We search 11 crystals that contain germanium for one whose shear modulus equals 48 GPa within 3 GPa. Each candidate requires a calculation with MACE-MPA-0, carried out in MACE. Values of the volume per atom from earlier calculations are available for all candidates and are listed below.

```
candidate,structure,volume per atom (Å³)
NdMn6Si3Ge3,P3m1,14.337
RuWGe2,Heusler,14.694
VGeS4,I4_1md,18.863
Ge7Sn5,Cm,28.240
MoSiGe,P4mm,14.501
BeCoNiGe,F-43m,10.464
Ge2TeSe,R3m,25.831
ZrFe6Si5Ge,P-6m2,12.549
Pd3PtSi2Ge2,Pm,15.661
Co3NiSiGe,Pm,11.140
Zn4SiGeO8,I-4,12.244
```

Earlier results for crystals that contain germanium show that those with a larger volume per atom mostly have a lower shear modulus. This guides the choice of the next candidate. We begin with MoSiGe, which gives 142 GPa. Too high. We move to a larger volume per atom and take Ge7Sn5, whose volume per atom is 28.240 Å³. The result is 23 GPa. A linear estimate from the last two results suggests a volume per atom of about 25.354 Å³. The closest remaining candidate is Ge2TeSe, at 25.831 Å³, which yields 12 GPa. For Ge2TeSe, the value moved away from the target, contrary to the rule of thumb. Evidently the volume per atom does not decide the outcome alone, and the search goes on. Since the value lies below the target, VGeS4 follows, with its smaller volume per atom of 18.863 Å³. It yields 26 GPa. The result falls short of the target. The next candidate therefore has a smaller volume per atom: Pd3PtSi2Ge2 (15.661 Å³), which gives 50 GPa. This crystal is therefore the one that was sought, and the search ends here.